**Choice of biaxial strain in the (010) plane for a target density in ZrTiPt2Si4 (Pm)**

Task: find the biaxial strain in the (010) plane that brings the density of ZrTiPt2Si4 (Pm) to 8.90 g/cm³ (tolerance 0.01 g/cm³). Method: PET-MAD-S 1.6, program: UPET 0.3.1. Runs can be carried out at -1.5, -0.75, 0, +0.75 and +1.5 % and at no other setting.

First run: 0 %, result 8.81 g/cm³. The value so far is too low. Since stretching a crystal usually lowers its density, the next run uses -0.75 %. It gives 8.88 g/cm³. The step was in the right direction but too small. At -1.5 %, further along, the value is 8.94 g/cm³. Result: no setting is within the tolerance. The target 8.90 g/cm³ is bracketed by the neighbours -1.5 % and -0.75 %, but both miss it. Closest: -0.75 %, with 8.88 g/cm³. Linear estimate for the target: about -1.00 %.

The runs described above are listed below in the order in which they were made.

```
strain (%)  density (g/cm³)
0                      8.81
-0.75                  8.88
-1.5                   8.94
```